**Biaxial strain in the (0001) plane needed to reach a target band gap for AlAs (wurtzite)**

Goal: find the biaxial strain in the (0001) plane at which AlAs (wurtzite) has a band gap of 2.0 eV within 0.1 eV, using HSE06@PBE calculations in GPAW. All crystal structures had been relaxed with PBE before these calculations. At settings other than 0, +1, +2 and +3 %, no runs can be done.

At 0 %, the first run gives 2.4 eV. With the first run at a limit of the range and its value too high, the remaining choices all lie on one side. The run at +2 % yields 2.0 eV. This falls within the tolerance, so the search for 2.0 eV ends with two runs.